For Mg3Zn2O5 (C2/m) we are looking for the thickness of a film with (100) faces that gives an electron affinity of 3.96 eV, with a tolerance of 0.01 eV. The calculations use PBEsol in VASP. The settings we can run are 4.3, 8.7, 13 and 17.3 Å, and those are the only ones available to us.

We begin at 8.7 Å, which gives 4.07 eV. The value is above the target, and one point doesn't show us the direction. A second run at 17.3 Å gives 3.94 eV. With the target between the results at 8.7 Å and 17.3 Å, the natural next step is 13 Å, which gives 3.97 eV. That falls within the tolerance, so we are done.